At which strain along [100] under uniaxial stress does the volume per atom of Zr2Hf3N5 (C2/m) come to 11.714 Å³, to within 0.007 Å³? This question is addressed through PBE calculations carried out in VASP. The runs are restricted to -3, -2, -1 and 0 %, and no other settings are available.

The initial run was made at 0 % and produced 11.854 Å³. It is established that stretching a crystal usually gives it more volume. Given that the value so far is too high, the next setting to examine is -2 %, and its result is 11.762 Å³. On a straight-line estimate through the last two results, the target lies at about -3.0 %. The next run was therefore made at -3 %, the nearest possible setting, and gave 11.713 Å³. The result is within the tolerance, so no further runs are required.